The question for this part of the work was at what pressure the lattice parameter a of Cd2TeS (R3m) comes to 4.3881 Å, within 0.0030 Å. We answered it with SevenNet-l3i5 calculations in SevenNet 0.13.0. The set of settings we were able to run comprises 0, 0.5, 1 and 1.5 GPa and nothing else.

We began at 1 GPa and obtained 4.4060 Å.

The value obtained so far was too high, and since pressure usually shortens the lattice parameters, the search moved to 1.5 GPa, which gave 4.3896 Å.

This lies within the tolerance, so the search ended here after two runs.